# Adjustment of biaxial strain in its plane to a target maximum zone-centre phonon frequency without LO shift in BN (single layer)

This section determines, by calculation with rev-vdW-DF2 in VASP 6.6.1, the biaxial strain in its plane that gives BN (single layer) a maximum zone-centre phonon frequency without LO shift of 1234 cm⁻¹ to within 8 cm⁻¹. At settings other than 0, +1, +2 and +3 %, no runs could be done.

The calculation at 0 % serves as a starting point and gives 1344 cm⁻¹. The first run was made at one end of the available range of settings, and its value was too high. Only settings on one side therefore remain, and the next run, at +1 %, gives 1289 cm⁻¹. A straight line fitted through the two latest points meets the target near +2.0 %. The closest setting available, +2 %, yields 1236 cm⁻¹. The deviation from the target is now within the tolerance, and the search is concluded.

All runs of this section are collected in the following table in chronological order.

| strain (%) | max. phonon at Γ, no LO shift (cm⁻¹) |
|---|---|
| 0 | 1344 |
| 1 | 1289 |
| 2 | 1236 |